### A crystal with a chosen minimum direct gap among films with (110) faces

The question is which of 9 films with (110) faces reaches a minimum direct gap of 0.8 eV, within 0.1 eV. Each candidate is calculated in turn, with PBE in Quantum ESPRESSO.

The candidates and their mean nearest-neighbour distance, as known from earlier calculations, are as follows.

```
candidate    crystal structure    film  mean nearest-neighbour distance (Å)
BP(110)            zinc blende   6.4 Å                                1.916
PbSe(110)            rock salt   8.8 Å                                2.880
HgSe(110)          zinc blende   4.4 Å                                2.616
SnSiO4(110)             C222_1   5.3 Å                                1.712
CdSe(110)          zinc blende  13.2 Å                                2.643
RbAu(110)            CsCl type  17.8 Å                                3.591
ZnO(110)           zinc blende   9.8 Å                                1.949
InAs(110)          zinc blende   8.8 Å                                2.659
TiO2(110)               rutile  13.1 Å                                1.875
```

Among films with (110) faces, a larger mean nearest-neighbour distance mostly goes with a smaller minimum direct gap, according to earlier results. We use this to choose the next candidate.

HgSe(110) is calculated first. The minimum direct gap is 1.1 eV.

This is too high. The next choice is InAs(110), whose mean nearest-neighbour distance is larger, at 2.659 Å. It gives 0.8 eV.

It meets the target of 0.8 eV within the tolerance. The search stops after two runs.